For Ga3As2P (P3m1), we are looking for the pressure that gives an effective electron mass of 0.038 mₑ within 0.007 mₑ. Each run is a PBE calculation in VASP. We can carry out the calculations at 0, 2, 4 and 6 GPa, and at no other settings.

At 6 GPa, the starting point, the result is 0.177 mₑ. A value that is too high from the very end of the range narrows things down to one side. Our next run therefore used 4 GPa, and it returned 0.174 mₑ. The last step helped but did not reach the target, so we continued to 2 GPa. The result is 0.166 mₑ. We are heading the right way and need to go further, so the next run is at 0 GPa. It comes out at 0.042 mₑ. This is close enough to the target of 0.038 mₑ, and we stop after four runs.

Below is the complete list of runs, kept in the order they were made.

```json
[
  {"pressure (GPa)": 6, "electron mass (mₑ)": 0.177},
  {"pressure (GPa)": 4, "electron mass (mₑ)": 0.174},
  {"pressure (GPa)": 2, "electron mass (mₑ)": 0.166},
  {"pressure (GPa)": 0, "electron mass (mₑ)": 0.042}
]
```